To find which of 13 crystals that contain strontium came to a formation energy of -0.4071 eV/atom, within 0.1000 eV/atom, candidates were calculated singly in VASP 6.6.1 with PBEsol.

Below, each candidate is listed with its mean nearest-neighbour distance, taken from earlier calculations.

```
candidate	structure	mean nearest-neighbour distance (Å)
SrZrAl2O6	Imm2	1.9554
SrTiI2	P-3m1	2.9751
BaSrHN	Cm	2.6143
Sr3HfNb2O9	P-3m1	2.1800
Ba2SrZr2Nb2O12	R-3m	2.1458
SrPbO3	I4/mcm	2.2468
SrCeO3	P3m1	2.2816
SrHfO3	cubic perovskite	2.2176
KSrIn3P4	P-43m	2.7515
SrAg2As2	P4/nmm	2.7445
SrZn2O3	Immm	2.1013
Sr2VFeO6	P4/mmm	2.0359
SrMnP2	P4/nmm	2.5682
```

In earlier results for crystals that contain strontium, those with a larger mean nearest-neighbour distance tended to have a higher formation energy. Candidates were chosen with this in mind.

1. The calculation for SrPbO3, the starting candidate, gave -1.7966 eV/atom.
2. Since the value fell short of the target, the next candidate was BaSrHN, with a larger mean nearest-neighbour distance of 2.6143 Å. Its result was -0.6498 eV/atom.
3. The straight line through the last two points reached the target at a mean nearest-neighbour distance near 2.6921 Å. The next candidate was therefore SrAg2As2, whose mean nearest-neighbour distance is 2.7445 Å. It gave -0.4642 eV/atom.

The search ended here, since this was the crystal that had been sought.